**Computational screening of crystals of space group F-43m that contain oxygen by density**

One at a time, 14 crystals of space group F-43m that contain oxygen are calculated with PBE in CP2K 2026.2 until one gives a density of 6.549 g/cm³ within 0.200 g/cm³.

For every candidate, mean atomic mass is known in advance:

| candidate | mean atomic mass (u) |
|---|---|
| BaSrZrPbO6 | 61.94 |
| BaSrZrTiO6 | 46.00 |
| BaNaTiBiO6 | 51.32 |
| BaNaZrBiO6 | 55.65 |
| HfMoPbO6 | 64.18 |
| NaLaHfTiO6 | 48.43 |
| TiSiO4 | 23.32 |
| ZnAl4CdO8 | 29.55 |
| KLaHfTiO6 | 50.04 |
| SnSiO4 | 35.13 |
| RbClO4 | 30.82 |
| LiInIr4O8 | 72.76 |
| GeSnO4 | 42.56 |
| ZnWO4 | 52.20 |

Within crystals of space group F-43m that contain oxygen, previous results link a higher mean atomic mass mostly to a higher density. The next candidate is chosen with this in mind.

The calculation for LiInIr4O8 comes first and returns 9.550 g/cm³.

A lower mean atomic mass is needed, and ZnWO4 (52.20 u) is calculated next, returning 3.284 g/cm³.

From a straight line through the two latest points, the target lies near a mean atomic mass of 62.91 u. We calculate BaSrZrPbO6, at 61.94 u, and obtain 6.577 g/cm³.

BaSrZrPbO6 meets the target with 6.577 g/cm³, after three runs.